## Tuning the volume per atom of W3MoSeS7 (P3m1) by biaxial strain in the (0001) plane

Target: volume per atom of W3MoSeS7 (P3m1) equal to 17.90 Å³, within 0.04 Å³. The biaxial strain in the (0001) plane needed is found from GFN1-xTB calculations in tblite 0.8.0. The available settings are limited to -1, 0, +1 and +2 %.

Starting at 0 %, a value of 17.30 Å³ is found.

Result so far: too low. It is known that stretching a crystal usually gives it more volume. Accordingly, +2 % was run next and gave 17.88 Å³.

The value is within the tolerance, and the search was stopped here, after two runs.